We search for the share of Pt replaced by Rh that brings the shear modulus of Pt (fcc) to 124.52 GPa within 5.00 GPa, using PBEsol in VASP. Runs are available at 0, 25, 50, 75 and 100 % and at no other setting.

Our first run uses 25 % and returns 97.57 GPa.

This is too low, and one run does not show which way to go, so we try 0 % next. It gives 66.06 GPa.

A straight line through the two latest points meets the target near 46 %. At 50 %, the closest available setting, we obtain 125.76 GPa.

That meets the target of 124.52 GPa within the tolerance, and the search stops after three runs.

The table that follows summarizes the runs above, ordered as we make them.

```
share replaced (%)  shear modulus (GPa)
25                                97.57
0                                 66.06
50                               125.76
```